For AlCo (CsCl type), the pressure giving a volume per atom of 11.29 Å³ (within 0.02 Å³) is determined by a series of MEAM runs in LAMMPS. No settings other than 0, 1.5, 3 and 6 GPa were considered in the runs.

At 0 GPa, the first run yields 11.68 Å³. So far the value is too high. 3 GPa is tried next, since pressure lowers the volume per atom. It gives 11.48 Å³. The target is estimated at about 5.9 GPa by a straight line through the last two points. A run at 6 GPa, the nearest available setting, gives 11.29 Å³. This is within the tolerance, and the search is ended.